**The lattice parameter c of CoIrRu2Si8 (R3m) as we varied the pressure**

The question was at which pressure the lattice parameter c of CoIrRu2Si8 (R3m) would reach 40.919 Å, within 0.010 Å, and we answered it with PBEsol calculations in VASP. Only the settings 0, 3, 6 and 12 GPa are admissible for the calculations.

We opened with a run at 0 GPa. It returned 41.162 Å. At this point the value was too high. We knew that pressure usually shortens the lattice parameters, so we moved to 3 GPa, which gave 41.143 Å. That step went the right way but not far enough, so we went further, to 6 GPa. It gave 41.073 Å. The linear estimate from the last two runs put the target at about 12.6 GPa, so we went to 12 GPa, the nearest available setting. That gave 40.922 Å. That was within the tolerance, so we stopped there.